The target is a minimum direct gap of 1.534 eV, with a tolerance of 0.030 eV. We compute candidates from 16 crystals that contain molybdenum one after the other, using r2SCAN+rVV10 in VASP 6.6.1. We first relax all structures with PBE+D3(BJ) and then run the calculations on them. The following table gives the known mean atomic mass of each candidate:

| candidate | structure | mean atomic mass (u) |
|---|---|---|
| Mo2SeS3 | P2/m | 61.18 |
| Mo2Se3S | P3m1 | 76.81 |
| W2Mo2TeSe7 | Pm | 103.33 |
| Mo2TeS3 | Imm2 | 69.28 |
| NbReMo2S8 | Imm2 | 60.62 |
| WMoS4 | P-3m1 | 68.01 |
| WMo3TeSe7 | P3m1 | 96.01 |
| WMo3S8 | Pmm2 | 60.68 |
| Mo2SeS3 | Pmm2 | 61.18 |
| W2Mo2Te3Se5 | P3m1 | 111.44 |
| W3MoSe4S4 | Cm | 90.97 |
| W2Mo2Se7S | P3m1 | 95.37 |
| WMoTeSe3 | Pmn2_1 | 107.38 |
| WMoTe2S2 | P3m1 | 99.85 |
| MoSeS | P-3m1 | 68.99 |
| WMo3Se8 | Imm2 | 91.95 |

Among crystals that contain molybdenum, a higher mean atomic mass has mostly gone together with a smaller minimum direct gap in earlier results, and the search makes use of this. We begin with W3MoSe4S4 and find 1.419 eV. This is too low, so we take a crystal with a lower mean atomic mass next: Mo2Se3S, whose mean atomic mass is 76.81 u. It gives 1.306 eV. Against the rule of thumb, Mo2Se3S takes us further from the target, so the mean atomic mass alone does not decide. The search goes on. Since the result is too low, we go to a lower mean atomic mass: Mo2SeS3 (P2/m), at 61.18 u, gives 1.419 eV. Too low. Next comes NbReMo2S8, with a lower mean atomic mass of 60.62 u. We obtain 1.612 eV. Too high. Next comes WMo3S8, with a higher mean atomic mass of 60.68 u. We obtain 1.548 eV. With its value inside the tolerance around the target of 1.534 eV, this crystal completes the search after five runs.